The strain along [010] under uniaxial stress required for a chosen mean nearest-neighbour distance in Al3InN4 (Cm)

We wish to determine the strain along [010] under uniaxial stress for which Al3InN4 (Cm) has a mean nearest-neighbour distance of 1.920 Å, allowing a tolerance of 0.001 Å. Each trial is a calculation with PBEsol, carried out in VASP 6.6.1. The admissible settings for a run are -1.5, -0.75, 0, +0.75 and +1.5 %. No other values can be treated.

The first run, at −0.75 %, gives 1.918 Å. We know from physics that stretching a crystal usually moves its atoms apart. With the present value too low, the appropriate next setting is +0.75 %, and the calculation there gives 1.923 Å. A linear estimate from the last two results places the target near −0.15 %. We therefore run at 0 %, the nearest setting available, and obtain 1.920 Å. The result therefore meets the target within the tolerance. In total, three runs were needed.